The aim here is to find the strain along [110] under uniaxial stress at which the band gap of AlSb (zinc blende) reaches 0.995 eV, within 0.010 eV. The calculations use PBEsol in the unnamed plane-wave code. The settings available for the runs were -2.4, -1.6, -0.8 and 0 %, and no others.

We start at 0 %, which gives 1.139 eV.
Our first run used the outermost setting there is, and the value it gave is too high. That leaves just one side to explore, so we move on to -0.8 %, which yields 1.071 eV.
A linear estimate from the last two runs puts the target near -1.69 %, so we run at -1.6 %, the closest setting available, and get 0.999 eV.
The result is within the tolerance, so the search is complete after three runs in total.